For Si2Ge3 (Cm), the share of Si replaced by C is sought at which the formation energy comes to 0.29 eV/atom (within 0.03 eV/atom). The runs use PET-OMat-S in UPET. Runs are possible only at the following settings: 0, 25, 50, 75 and 100 %.

First run: 100 %, giving 0.59 eV/atom. The value from the first run, taken at an end of the range, is too high. This leaves the settings on one side only, and 75 % comes next, giving 0.42 eV/atom. By a straight line through the last two points, the target lies at about 56 %. 50 % is nearest and gives 0.31 eV/atom. That is within the tolerance. The search stops here, after three runs.